The question here is at which biaxial strain in the (0001) plane the mean nearest-neighbour distance of ZnTe (P6_3mc) reaches 2.599 Å, within 0.002 Å. Calculations with PET-MAD-S 1.6+D3(BJ) in UPET are used to answer it. Only the settings -2, -1, 0, +1 and +2 % can be used for the calculations.

Starting at 0 %, the calculation gives 2.627 Å. With the result too high, the choice of the next setting follows from the fact that stretching a crystal usually moves its atoms apart. Running -2 % gives 2.600 Å. The value falls within the tolerance of the target, which completes the search in two runs.